# Density across crystals of space group Pm-3n: finding a suitable candidate

Among 12 crystals of space group Pm-3n, we want the one whose density lies within 0.300 g/cm³ of 7.841 g/cm³. We calculate the density for one candidate at a time with LDA, using ABINIT 10.8.3.

The mean atomic mass is already known for every candidate and is listed below.

| candidate | mean atomic mass (u) |
|---|---|
| Nb3Sn | 99.4 |
| Nb3Rh | 95.4 |
| V3Si | 45.2 |
| V3Ir | 86.3 |
| Ta3Sn | 165.4 |
| Nb3Ir | 117.7 |
| Nb3Os | 117.2 |
| V3Ge | 56.4 |
| Ta3Au | 185.0 |
| Ta3Sb | 166.2 |
| V3Sn | 67.9 |
| Ti3Ir | 84.0 |

For crystals of space group Pm-3n, previous results indicate that the density mostly rises with the mean atomic mass: a higher mean atomic mass tends to mean a higher density. The choice of candidate follows this trend.

The calculation for V3Ge, our first candidate, returns 7.404 g/cm³.

Since the value is too low, the next choice is V3Sn, whose mean atomic mass of 67.9 u is higher. It yields 7.884 g/cm³.

This crystal falls within the tolerance of the target, so the search ends with it.